r2SCAN calculations with GPAW 26.7.0 locate the pressure giving InAu2 (P6_3/mmc) a lattice parameter a of 4.6564 Å (tolerance 0.0080 Å). The accessible settings are restricted to 0, 5, 10 and 15 GPa.

Starting at 15 GPa gives 4.6353 Å.
The value is too low. Since pressure usually shortens the lattice parameters, the next setting is 5 GPa, which gives 4.7258 Å.
With the target enclosed by 5 GPa and 15 GPa, the next run is at 10 GPa. The result is 4.6766 Å.
Settings 10 GPa and 15 GPa are neighbours whose results enclose the target of 4.6564 Å. Neither is within tolerance, so no setting qualifies. The closest result, 4.6766 Å, comes from 10 GPa. A linear estimate places the target at about 12.4 GPa.